Which of 10 crystals of space group Cm that contain selenium has a band gap of 2.62 eV, within 0.05 eV? The band gap is calculated for one candidate at a time with PBE0@PBE in GPAW 26.7.0. The structures used here come from an earlier relaxation with PBEsol. The table below lists the mean atomic masses of the candidates, which are already known.

```
candidate,mean atomic mass (u)
Mg2ZnHgSe4,79
Cd3Te2Se,112
Mg3Zn3Se2S4,46
Zn3CdSe4,78
Zn3Cd3SeS5,64
Cd2SeS,84
Mg3Zn6Cd3Se4S8,57
Mg3Hg3Se2S4,80
Mg3Cd3Se2S4,58
Zn8TeSeS6,58
```

Among crystals of space group Cm that contain selenium, a higher mean atomic mass has in earlier results mostly gone together with a smaller band gap. The search draws on this tendency.

Starting with Mg3Hg3Se2S4, we obtain 1.75 eV. The next candidate, Mg3Zn3Se2S4, has a lower mean atomic mass of 46 u, since the last result was too low. It gives 3.18 eV. Too high a result points to a crystal with a higher mean atomic mass. The choice is Zn3Cd3SeS5, with 64 u. It yields 3.07 eV. The result exceeds the target. We therefore turn to Mg2ZnHgSe4, whose mean atomic mass of 79 u is higher. Its value is 2.62 eV. This value is close enough to the target of 2.62 eV. The search among the crystals ends here.